To establish the biaxial strain in the (001) plane that gives B2SbAs (P-4m2) an elastic constant C12 of 15.8 GPa, within 0.4 GPa, a series of PBEsol calculations is run in Quantum ESPRESSO 7.5. Calculations are available only at 0, +1.2, +2.4 and +3.6 %.

A first calculation at 0 % yields 22.1 GPa.

A value that is too high at the very edge of the range leaves only one direction open. Accordingly, +2.4 % is tried next, with a result of 15.7 GPa. This is within the tolerance of the target, and the search ends here.